Which of 11 crystals of space group P2_1 that contain nickel has a volume per atom of 12.172 Å³, within 0.100 Å³? Each candidate is calculated in turn. The calculations use MACE-MPA-0 in MACE.

The table below gives the known mean atomic mass of each candidate.

```
candidate  mean atomic mass (u)
NiRuGe2                      76
Co3NiSi4                     43
CoNiSi2                      43
CoNiSiGe                     55
CoNiGe2                      66
FeNiSi2                      43
Al2NiPt                      77
Ni4Si3Ge                     49
InNi2Sb                      88
Al2CoNi                      43
NiRuSi2                      54
```

Earlier results cover crystals of space group P2_1 that contain nickel. In them, a larger volume per atom usually accompanies a higher mean atomic mass. That trend guides which candidate comes next.

The first candidate is Al2NiPt. Its volume per atom comes out at 13.643 Å³.

That is too high. The next candidate has a lower mean atomic mass. It is CoNiGe2, with a mean atomic mass of 66 u. It gives 12.575 Å³.

The result is above the target. So a crystal with a lower mean atomic mass comes next: NiRuSi2, at 54 u. It yields 12.172 Å³.

The match is found. The search ends here, after three runs.